This search finds the biaxial strain in the (001) plane for which the mean nearest-neighbour distance of Pt2TeSe3 (P2/m) equals 2.536 Å within 0.001 Å. Calculations: r2SCAN+D3(BJ), VASP 6.6.1. Calculations exist for -1, 0, +1 and +2 % and for no other settings.

Starting at +1 % yields 2.553 Å. So far the result is too high. We know that stretching a crystal usually moves its atoms apart. This points to 0 %, which gives 2.544 Å.

The linear estimate is about −0.9 %. We use −1 %, the nearest setting, and obtain 2.536 Å. The value is close enough. The search ends after three runs.

The runs appear below in the order in which they were done.

```
strain (%)  mean nearest-neighbour distance (Å)
1                                         2.553
0                                         2.544
−1                                        2.536
```